The search described below seeks the number of layers at which WSeS (P-3m1) has a minimum direct gap of 1.234 eV, within 0.002 eV, with every run done with vdW-DF-cx in VASP. Before these calculations, all structures were relaxed with PBE+D3(BJ). Runs are available at 1, 2, 3 and 5 layers and at no other settings, which means the setting in question can only be one of these.

The search begins at 5 layers, where the result is 1.195 eV. The first run sat at one end of the available settings, and its value came out too low. That left settings on one side only, so the search moved to 3 layers, which gave 1.230 eV. The change went the right way but fell short, and a run further along, at 1 layer, yields 1.817 eV. With the target enclosed by the runs at 1 layer and 3 layers, the calculation is repeated at 2 layers, in between, yielding 1.234 eV. The result is within the tolerance of the target, which concludes the search.